**Which of the films that contain aluminium meets the band gap requirement**

We search 11 films that contain aluminium for a band gap of 1.2 eV within 0.1 eV, running LDA in GPAW on one candidate after another.

Earlier calculations supply the mean nearest-neighbour distance for every candidate. The table collects these values.

| candidate | crystal structure | film | mean nearest-neighbour distance (Å) |
|---|---|---|---|
| Al5In2(100) | C2/m | 8.9 Å | 2.8005 |
| AlIn2Sb3(11-20) | P3m1 | 9.0 Å | 2.7026 |
| AlAu2(110) | I4/mmm | 7.0 Å | 2.7094 |
| AlP(10-10) | wurtzite | 10.0 Å | 2.3078 |
| Al3Ru2(001) | – | 7 Å, Al at the surface | 2.5195 |
| AlAs(10-10) | wurtzite | 6.9 Å | 2.3893 |
| Al2Ru(110) | antifluorite | 8.2 Å | 2.4586 |
| Al2CoCu(110) | P4/mmm | 4.0 Å | 2.4473 |
| GaAlAs2(010) | Cm | 17.9 Å | 2.4239 |
| Al2SbAs(11-20) | R3m | 14.6 Å | 2.4824 |
| Al2In2As3P(010) | Cm | 6.1 Å | 2.4363 |

For films that contain aluminium, earlier results link a larger mean nearest-neighbour distance to a smaller band gap in most cases, and the search follows this trend.

First, Al2SbAs(11-20) yields 0.5 eV. The value undershoots, so we select AlP(10-10), whose mean nearest-neighbour distance of 2.3078 Å is smaller. This gives 1.7 eV. A linear estimate places the target at about 2.3805 Å in mean nearest-neighbour distance, so we run AlAs(10-10), whose mean nearest-neighbour distance of 2.3893 Å is nearest. The result is 1.5 eV. To bring the value down, we pick a crystal with a larger mean nearest-neighbour distance, Al2Ru(110) at 2.4586 Å. It gives 0.0 eV. A straight line through the last two results puts the target at a mean nearest-neighbour distance of about 2.4032 Å. The closest remaining candidate is GaAlAs2(010), at 2.4239 Å, and it gives 1.2 eV. That result matches the target within the tolerance, and this crystal is the one the search looks for.